Search over share of Sn replaced by Pb for a wanted volume per atom in LaSnO (P4/nmm)

For LaSnO (P4/nmm), find the share of Sn replaced by Pb that gives a volume per atom of 24.014 Å³, within 0.090 Å³. Method SevenNet-0, program SevenNet. Only 0, 25, 50, 75 and 100 % are available as settings.

Beginning at 100 %: 25.280 Å³. Since the first run already sat at an end of the range and came out too high, the search can only move the other way. 75 % gives 24.875 Å³.

The last two points, joined by a straight line, give about 22 %. Closest available is 25 %, giving 23.990 Å³. The target of 24.014 Å³ is met within tolerance, so the search stops here.

Each run made so far appears below, in the order it was made.

| share replaced (%) | volume per atom (Å³) |
|---|---|
| 100 | 25.280 |
| 75 | 24.875 |
| 25 | 23.990 |